Matching a target electron affinity within a set of sheets that contain selenium

Calculations with PBE+D3(BJ) in GPAW, performed for one candidate at a time, were used to find which of 13 sheets that contain selenium has an electron affinity of 4.88 eV, within 0.06 eV. As a starting point, the following table gives the band gap of each candidate from earlier calculations.

| candidate | form | band gap (eV) |
|---|---|---|
| ZnPbSe2 | single layer | 1.40 |
| MoSe2 | turned 180°, Se over a hollow | 1.16 |
| Ga5InSe6 | single layer | 1.91 |
| WMo2Se6 | single layer | 1.55 |
| WMo2Se4S2 | single layer | 1.61 |
| Sb2TeSe2 | 3 layers | 0.34 |
| InSe | parallel, Se over a hollow | 1.08 |
| Ga3TeSe2 | 2 layers | 1.24 |
| W2SeS3 | single layer | 1.82 |
| GeSeS | single layer | 0.00 |
| NbBiSe2S2 | single layer | 0.26 |
| ZrHf2Se6 | 3 layers | 0.30 |
| Sb2Se3 | parallel, Se over Sb | 0.32 |

The choice of the next candidate was based on earlier results for sheets that contain selenium, in which a larger band gap mostly accompanies a smaller electron affinity. The first candidate, InSe, gives an electron affinity of 4.55 eV. With the value below the target, we turned to Sb2TeSe2, whose band gap is smaller at 0.34 eV, giving 4.65 eV. Next, GeSeS was chosen for its smaller band gap of 0.00 eV, since the previous value was too low. It yields 5.63 eV. From the last two results, a straight line meets the target at a band gap of roughly 0.26 eV. Among those left, NbBiSe2S2 is nearest with 0.26 eV, and its result is 5.26 eV. Following the linear estimate of about 0.53 eV for the band gap, the next candidate was Sb2Se3 (0.32 eV), which yields 4.84 eV. With this result within the tolerance, the crystal meets the target of 4.88 eV, and no further candidates were examined.